# Screening films with (001) faces for a target ionisation energy

I looked for an ionisation energy of 6.75 eV, within 0.20 eV, among 11 films with (001) faces. Each candidate was calculated in turn, using HSEsol in the unnamed plane-wave code. I didn't relax the structures with the method used here. They had been relaxed with PBEsol beforehand.

These are the band gaps from earlier calculations, one per candidate.

| candidate | crystal structure | film | band gap (eV) |
|---|---|---|---|
| Ti3S2O4(001) | – | 7 Å, S at the surface | 2.0 |
| ZrO2(001) | Pnma | 19.4 Å | 5.4 |
| NiWO4(001) | P2/c | 4.9 Å | 3.6 |
| Ti3Se2O4(001) | – | 7 Å, Se at the surface | 1.4 |
| TiO2(001) | – | 7 Å, O at the surface | 2.9 |
| GdNbO4(001) | I4_1/a | 8.3 Å | 5.2 |
| HfTiO4(001) | P-42_1m | 18.5 Å | 4.0 |
| MgO(001) | rock salt | 12.6 Å | 5.1 |
| YSc2N3(001) | Immm | 9.8 Å | 1.0 |
| YbTe(001) | – | 12 Å, Yb at the surface | 1.0 |
| Cs2O(001) | Pnnm | 8.4 Å | 1.0 |

Earlier results help here. For films with (001) faces, those with a larger band gap mostly show a higher ionisation energy. So the band gap guides the search.

YbTe(001) came first, with a result of 4.32 eV. The value was too low, so the next candidate needed a larger band gap. TiO2(001) has 2.9 eV. Its result was 7.21 eV. That is too high, so I picked a crystal with a smaller band gap: Ti3S2O4(001), at 2.0 eV. It gave 7.57 eV. Ti3S2O4(001) went the wrong way, despite the rule of thumb. Band gap clearly isn't the whole story. The search continued. Being above the target, the result points toward a smaller band gap, so we calculate Ti3Se2O4(001) (1.4 eV) and find 6.76 eV. This one fits, so I stopped here.